Target: a lattice parameter b of 3.1084 Å for Al7GaN8 (Cm), within 0.0020 Å. Calculations with CHGNet 0.3.0 in the chgnet package search over pressure. The search is limited to runs at 0, 2.5, 5 and 7.5 GPa.

Starting at 2.5 GPa gives 3.1307 Å. Because pressure usually shortens the lattice parameters, a value that is too high points to 5 GPa. That setting gives 3.1191 Å.

A straight line through the last two runs reaches the target at about 7.3 GPa. The nearest available setting, 7.5 GPa, gives 3.1078 Å. That meets the target of 3.1084 Å within tolerance. The search stops here, after three runs.